We want to find the strain along [010] under uniaxial stress at which W4SeS7 (Pm) has a transverse strain of -0.110 %, within 0.020 %. The runs are done with PET-MAD-S 1.6+D3(BJ) in UPET 0.3.1. Keep in mind that calculations are available only at -1, -0.5, +0.5 and +1 %, so the answer has to be one of these settings.

We start at +1 % and obtain -0.209 %. So far the result is too low. Recall that a crystal that is stretched in one direction usually shrinks across it. Following that, we try +0.5 % next and obtain -0.107 %. This meets the target of -0.110 % within the tolerance, so no further runs are needed.